Finding the strain along [0001] under uniaxial stress that gives Ti5Ge3 (P6_3/mcm) a chosen volume per atom

For Ti5Ge3 (P6_3/mcm), the volume per atom depends on the strain along [0001] under uniaxial stress. We look for the setting that gives 16.40 Å³, within 0.02 Å³, using SevenNet-0 in SevenNet. The available settings are limited to -3, -1.5, 0, +1.5 and +3 %. Other settings cannot be computed.

The search begins at 0 %, and this run gives 16.27 Å³. Here the result is too low. Since stretching a crystal usually gives it more volume, we can tell where to look rather than guess. The next run uses +3 %, and it yields 16.51 Å³. A linear estimate from the last two runs puts the target at about +1.6 %. The closest setting we can use is +1.5 %, and it gives 16.39 Å³. The result lies within the tolerance, so no further runs are needed.